### The biaxial strain in the (001) plane that gives Al7Ni (C2/m) a chosen density

The target is a density of 3.478 g/cm³ for Al7Ni (C2/m), within 0.005 g/cm³. The setting to vary is biaxial strain in the (001) plane. Each run uses r2SCAN in the unnamed code. The settings at which a calculation may be performed are restricted to -2.25, -1.5, -0.75 and 0 %.

Start at 0 %. The result is 3.449 g/cm³.
So far the result was too low. It is known that stretching a crystal usually lowers its density. That pointed to −0.75 % as the next setting. The run gave 3.481 g/cm³.
This result is within the tolerance. In total the search used two runs.
Exactly 3.478 g/cm³ lies at about −0.680 %. This follows from interpolating between the runs.